### Screening of films that contain antimony for a given maximum atomic spin moment

Calculations with PBEsol in Quantum ESPRESSO are made for one candidate at a time to find which of 11 films that contain antimony has a maximum atomic spin moment of 2.50 μB to within 0.04 μB. Earlier calculations give the following values of density of states near the Fermi level for the candidates.

```
candidate        crystal structure                    film  DOS within 0.2 eV of the Fermi level (states/eV per atom)
CrPdSiSb(10-10)                  –  7 Å, Si at the surface                                                        0.6
TiCrSb2(11-20)               P-3m1                   6.1 Å                                                        0.6
CrPtSb2(10-10)               P-3m1                   3.6 Å                                                        0.6
CrPdSbP(10-10)                   –   7 Å, P at the surface                                                        0.6
MnCoSb4(110)                  P2/m                  11.4 Å                                                        0.6
MnNiSb(110)           half-Heusler                   8.2 Å                                                        0.4
Cr2SbTe(11-20)               P-6m2                   4.0 Å                                                        0.6
NaFe2Sb2(100)               I4/mmm                   6.9 Å                                                        0.7
CrPdSb2(10-10)               P-3m1                  10.6 Å                                                        0.6
MnSiSb2(11-20)                P3m1                   4.0 Å                                                        0.3
MnSb(11-20)              NiAs type                   4.0 Å                                                        0.7
```

Guiding rule, from earlier results for films that contain antimony: the density of states near the Fermi level and the maximum atomic spin moment mostly move in opposite directions, so a higher density of states near the Fermi level points to a smaller maximum atomic spin moment. The search begins with MnSiSb2(11-20), for which the result is 4.16 μB. The result is too high. NaFe2Sb2(100), with a higher density of states near the Fermi level (0.7 states/eV per atom), follows and gives 2.50 μB. That matches the target of 2.50 μB, so this crystal is the one sought. The search is complete after two runs.